Which share of Sn replaced by Ge gives SnPbP2 (P3m1) a mean nearest-neighbour distance of 2.3885 Å, to within 0.0070 Å? This is determined by calculations with LDA in CP2K 2026.2. The available settings are 0, 33.3, 66.7 and 100 %, and runs at any other setting are not possible.

The search begins at 66.7 %, which gives 2.4154 Å.

Since one run cannot show the direction, and the value is above the target, the next run is at 100 %. It yields 2.3851 Å.

This is within the tolerance, and the search ends after two runs.

By interpolation, the setting for exactly 2.3885 Å is about 96.3 %.